**Work function of VTe2 (single layer) as a function of biaxial strain in its plane**

To find the biaxial strain in its plane that gives VTe2 (single layer) a work function of 4.706 eV (within 0.005 eV), we ran a series of PBEsol calculations in VASP. Only the settings 0, +1, +2 and +3 % can be used here, so any value in between has to be judged from these runs.

We start at 0 %. This gives 4.611 eV.

We began at the edge of the range of settings, and the value fell short. The search can only continue on the remaining side, and the next candidate is +2 %, giving 4.669 eV.

Drawing a straight line through the last two results, the target falls at about +3.3 %. The nearest setting we can use is +3 %. It gives 4.703 eV.

That meets the target within the tolerance, which ends the search after three runs.